# Finding the share of Sb replaced by As at which BiSb3Te5Se (Cm) attains a chosen mean nearest-neighbour distance

The aim here is to find at which share of Sb replaced by As the mean nearest-neighbour distance of BiSb3Te5Se (Cm) comes to 2.9628 Å, within 0.0090 Å. I answer this with PBE+D3(BJ) calculations in VASP 6.6.1. Calculations can be carried out only at the following settings: 0, 33.3, 66.7 and 100 %.

I began at 66.7 % and obtained 2.8455 Å. The result is too low, but one point cannot show the direction of change, so I added a run at 33.3 %. This gave 2.9113 Å.

The last two runs, joined by a straight line, point to about 7 %. At 0 %, the closest available setting, I obtained 2.9668 Å. This is close enough to 2.9628 Å to fall within the tolerance, so no further runs were needed.